Which of 9 films that contain gallium has an ionisation energy of 6.727 eV, within 0.050 eV? I calculate the ionisation energy one candidate at a time with PBE0@PBE in GPAW 26.7.0. I used structures that had already been relaxed with PBEsol. Earlier calculations supply the following band gaps for the candidates.

| candidate | crystal structure | film | band gap (eV) |
|---|---|---|---|
| GaIn2AsP2(100) | Imm2 | 8.2 Å | 2.51 |
| Ga2BN3(10-10) | – | 8 Å, B at the surface | 4.03 |
| GaAl3N4(11-20) | P3m1 | 4.7 Å | 3.77 |
| GaInO3(0001) | R-3 | 4.7 Å | 3.69 |
| GaP(110) | zinc blende | 13.5 Å | 2.24 |
| GaAgSe2(110) | I-42d | 4.2 Å | 3.92 |
| Ga5SbAs2P2(010) | Cm | 8.0 Å | 2.30 |
| Al2Ga5In3N10(11-20) | – | 8 Å, Al at the surface | 2.85 |
| Al2GaN3(110) | – | 9 Å, Ga at the surface | 2.19 |

I rely on a trend from earlier results for films that contain gallium: those whose band gap is larger mostly have an ionisation energy that is higher. Starting with GaP(110), I obtain 6.083 eV. The result is below the target. Next is Al2Ga5In3N10(11-20), whose band gap is larger at 2.85 eV. It gives 6.730 eV. The result is close enough to 6.727 eV. I take this crystal as the answer.